VB2 (P6/mmm): finding the strain along [1-100] under uniaxial stress that gives the wanted maximum zone-centre phonon frequency without LO shift

This search looks for the strain along [1-100] under uniaxial stress giving VB2 (P6/mmm) a maximum zone-centre phonon frequency without LO shift of 934.6 cm⁻¹, with a tolerance of 4.0 cm⁻¹. Each run is a PBE calculation in VASP. We can run at -1.6, -0.8, 0, +0.8 and +1.6 % and at no other settings.

Starting at −1.6 %, the result is 960.7 cm⁻¹. Value too high on the first run, at the limit of the range. With only one side left to try, −0.8 % is the obvious next step. It returns 942.0 cm⁻¹. That step helped but fell short, and the next run goes on to 0 %. Result: 921.7 cm⁻¹. Closing this one unmatched. −0.8 % is the closest result (942.0 cm⁻¹), but like its neighbour it sits outside the tolerance. Since 934.6 cm⁻¹ lies between the results for −0.8 % and 0 %, a straight-line estimate puts it at about −0.51 %.